Among 9 crystals of 5 elements, one with a band gap of 2.882 eV, within 0.100 eV, was sought. Candidates were calculated one after another with PBE, using FLEUR. The geometries used here came from an earlier relaxation with PBEsol. For all candidates, the mean atomic mass was known beforehand:

| candidate | mean atomic mass (u) |
|---|---|
| TaNb3Ge4Bi2Sb2 (I4mm) | 117.64 |
| Cs2LiGaH4F2 (C2/m) | 38.45 |
| BaTaAlPbO6 (F-43m) | 64.85 |
| MgZn2CdSe2S2 (Cm) | 61.19 |
| ZrTi2VSi2Ge2 (Pmm2) | 54.92 |
| ScZnCdCuS4 (I-4) | 51.82 |
| NiPd2PtSi3Ge (Pm) | 77.94 |
| Sc2NbVAl4Sb4 (C222) | 69.06 |
| ZnAl3GaCdO8 (R3m) | 32.60 |

The choice of candidates followed earlier results for crystals of 5 elements, in which a higher mean atomic mass mostly came with a smaller band gap.

ScZnCdCuS4 was calculated first. Its band gap was 1.704 eV.

The result was too low, so a crystal with a lower mean atomic mass was taken next: ZnAl3GaCdO8, whose mean atomic mass is 32.60 u. It gave 2.939 eV.

With this result the crystal sought was found, and no further candidates were calculated.